BaO2 (I4/mmm): finding the right share of Ba replaced by Sr for a target mean nearest-neighbour distance

Take BaO2 (I4/mmm). Which share of Ba replaced by Sr gives it a mean nearest-neighbour distance of 1.8747 Å, to within 0.0010 Å? We'll find out by running r2SCAN in the unnamed code. The choices are 0, 25, 50, 75 and 100 %. Those are the only settings we can run.

Let's begin at 100 %. We get 1.8568 Å.

Too low at the extreme setting. So we can drop that end and look only the other way. 50 % is next. The result is 1.8704 Å.

Put a straight line through those two points. The target sits at roughly 34 %. We run 25 %, the nearest setting, and get 1.8751 Å.

That is inside the tolerance. We end the search after three runs.